# Adjusting pressure in Bi2SeO2 (I4/mmm) until the minimum optical phonon frequency matches the target

I am searching for the pressure that brings the minimum optical phonon frequency of Bi2SeO2 (I4/mmm) to 62 cm⁻¹, within 2 cm⁻¹. Each run is a PBE calculation in Quantum ESPRESSO 7.5. I can only run the calculations at 0, 1.5, 3 and 4.5 GPa.

At 1.5 GPa the result is 40 cm⁻¹. The value is below the target. To find out which way to move, I ran 3 GPa, which gives 53 cm⁻¹. By a straight line through the last two results, the target lies at about 4.0 GPa. I ran the nearest setting, 4.5 GPa, and got 63 cm⁻¹. This is within tolerance, so the search ends after three runs.